The aim is to find, among 16 crystals of space group P6/mmm, one with a maximum zone-centre phonon frequency without LO shift of 833.8 cm⁻¹, to within 30.0 cm⁻¹. Candidates are calculated one after another with PET-OMAD-S, using UPET 0.3.1.

Earlier calculations give the following values of volume per atom for the candidates.

| candidate | volume per atom (Å³) |
|---|---|
| SrSi2 | 22.09 |
| NaSb3O9 | 14.43 |
| CaLi10Cd | 21.62 |
| WMoO6 | 14.99 |
| TaAl2 | 15.94 |
| NbB2 | 9.11 |
| CaPt5 | 17.79 |
| ScB2 | 9.83 |
| RbK3Se2 | 39.33 |
| WB2 | 8.70 |
| BaScIr6Si4 | 16.32 |
| Na2Tl | 27.25 |
| InAu | 22.31 |
| ReSeO6 | 14.17 |
| KYCu10 | 14.70 |
| CaPd5 | 17.50 |

The choice is guided by a trend seen earlier for crystals of space group P6/mmm. Those with a larger volume per atom mostly show a lower maximum zone-centre phonon frequency without LO shift.

First calculated: Na2Tl, giving 162.7 cm⁻¹.

The value falls short, so the next choice is ScB2, with a smaller volume per atom of 9.83 Å³. It comes out at 767.4 cm⁻¹.

Too low, so a smaller volume per atom is wanted next. WB2, with 8.70 Å³, gives 853.5 cm⁻¹.

That matches the target 833.8 cm⁻¹ within the tolerance, and the search ends after three runs.